### The Young's modulus of crystals that contain hafnium: a screening study

PET-OMat-S calculations in UPET 0.3.1, done one candidate at a time, are used to find which of 11 crystals that contain hafnium has a Young's modulus within 10 GPa of 408 GPa.

For each candidate, the mean nearest-neighbour distance is available from earlier calculations:

```
candidate      structure  mean nearest-neighbour distance (Å)
ZrHf2NiSi4            Pm                                 2.50
ZrHf2V              Imm2                                 2.80
ZrHf3Nb2N6          P3m1                                 2.24
HfCo4Ge6           I-42m                                 2.36
HfAlB4              Pmmm                                 1.98
ZrHfSiGeS2          Pmm2                                 2.64
Zr3HfN4            P-6m2                                 2.29
Zr3HfN4           P4/mmm                                 2.27
Hf3Ti5N8            P2/m                                 2.16
Hf2Sn2Te3Se4S         P1                                 2.57
HfTi2CN2            Imm2                                 2.15
```

We can use a trend from earlier results for crystals that contain hafnium: those with a larger mean nearest-neighbour distance mostly show a lower Young's modulus.

1. We start with Hf2Sn2Te3Se4S, which gives 14 GPa.
2. The value is too low. HfTi2CN2, whose mean nearest-neighbour distance is smaller at 2.15 Å, comes next and gives 401 GPa.

This crystal meets the target within the tolerance, and no further candidates need to be checked.